The maximum atomic spin moment of Hf2CoNi3Si4 (C222) was to be brought to 0.381 μB, within 0.009 μB, by choosing the strain along [100] under uniaxial stress. Each run used PBEsol in VASP. Runs were possible only at -3, -2, -1 and 0 %.

A first calculation at 0 % returned 0.475 μB. An initial value above the target, obtained at the limit of the range, left settings on only one side to try. Next was −1 %: 0.435 μB. The last two results, joined by a straight line, pointed to about −2.4 %. The nearest setting was −2 %, which gave 0.378 μB. The result fell inside the tolerance, so no further runs were made. The search took three runs.